# Finding a crystal with a given volume per atom among crystals of four elements

Question: which of 14 crystals of four elements has a volume per atom of 31.69 Å³, within 0.80 Å³? The volume per atom is calculated for one candidate at a time with WC in GPAW 26.7.0. Listed below, the mean atomic mass of every candidate, known beforehand.

```
candidate    structure  mean atomic mass (u)
Al2GaAs2P         P3m1                    51
Zn3Hg3Se2S4       P3m1                    90
TiAlCoMo          Pmmm                    57
TiAl2CoNi2        P3m1                    46
GaIn3Sb2As2         Cm                   101
AlGaBiSb          P3m1                   107
ZnCdSeS           P3m1                    72
BaGaGeH           P3m1                    70
HfZn2SnO6           R3                    52
ZnCdHgTe3         Imm2                   127
ScInPN            P3m1                    51
AlGaTeS2            Cc                    58
LaAl2BiO6       P4/mmm                    50
AgAu2PSe4        I-42m                   106
```

For crystals of four elements, mean atomic mass and volume per atom have mostly risen together in earlier results: a higher mean atomic mass, a larger volume per atom. Candidates are picked accordingly.

First candidate: AgAu2PSe4, with a volume per atom of 24.30 Å³.

Being below the target, this result points to a crystal with a higher mean atomic mass. ZnCdHgTe3, whose mean atomic mass is 127 u, gives 31.97 Å³.

That matches the target within tolerance. The search ends with this crystal.